The task is to find the biaxial strain in the (001) plane that gives YNi2B2C (I4/mmm) a Drude plasma energy of 4.71 eV within 0.01 eV. Each run is a PBEsol calculation in the unnamed plane-wave code. Runs are restricted to the following settings: -3, -2, -1 and 0 %.

At 0 %, the first calculation gives 4.59 eV.

The first result, taken at the outermost setting, was under the target. The search can only move one way from there, so -2 % followed, giving 4.71 eV. That is within the tolerance, so the search stops here.